For AlInAsP (Pmm2), the task is to find the share of As replaced by Sb at which the lattice parameter a equals 4.155 Å to within 0.007 Å. The runs below are PBE calculations done in the unnamed code. The runs can only be made at the following settings: 0, 33.3, 66.7 and 100 %.

The first run, at 100 %, gives 4.247 Å. The first run was made at an extreme setting, and the result was above the target. This leaves settings on one side only. We therefore try 33.3 % next and obtain 4.157 Å. This is within the tolerance, so the search ends after two runs.